Using PBEsol in VASP, we will search for the pressure at which the volume per atom of Si3Sn (P3m1) comes to 22.64 Å³, allowing a deviation of 0.08 Å³. Before you choose, check which settings are available. The calculations exist only for 0, 1.5, 3 and 6 GPa.

Starting at 0 GPa, the result is 23.09 Å³. So far the value is too high. Since pressure lowers the volume per atom, the next setting should lie on the side this points to, so we try 1.5 GPa. It gives 22.63 Å³. Here the result matches the target of 22.64 Å³ within the tolerance, and the search ends. For a finer answer, interpolation between the runs puts exactly 22.64 Å³ at roughly 1.47 GPa.